Finding a target mean nearest-neighbour distance among crystals of three elements

Using MACE-MPA-0 in MACE, we calculate the mean nearest-neighbour distance of candidates from a set of 14 crystals of three elements, one at a time, until one lies within 0.0400 Å of 1.9259 Å.

We already know the mean atomic mass of all candidates. Here it is:

```
candidate          mean atomic mass (u)
Ta3NbS10 (P4mm)                      68
SiGe2Pb (Pmm2)                       95
Ti6CN5 (P2/m)                        31
HfWO5 (Amm2)                         63
Ti4Ni3Ir (P4/mmm)                    70
Li3SbS4 (I-42m)                      34
BaSrO2 (P-3m1)                       64
ScAl2Sb3 (P-6m2)                     77
MnCrO4 (Cmmm)                        28
Zn3Pd3As2 (Pmm2)                     83
CdPbH4 (P4/mmm)                      54
HfTa2C3 (I4/mmm)                     96
MgPb6Se7 (R-3m)                     130
CoNiRu2 (P3m1)                       80
```

Among crystals of three elements, a higher mean atomic mass mostly goes with a larger mean nearest-neighbour distance, according to earlier results. That helps us decide which candidate to try.

The first candidate is MgPb6Se7, and its mean nearest-neighbour distance comes out as 3.0396 Å. To bring the result down, we choose Li3SbS4, whose mean atomic mass of 34 u is lower. Its result is 2.4045 Å. Too high. We pick MnCrO4, whose mean atomic mass is lower at 28 u, and obtain 1.9245 Å. This is the crystal we were looking for, so the search stops here.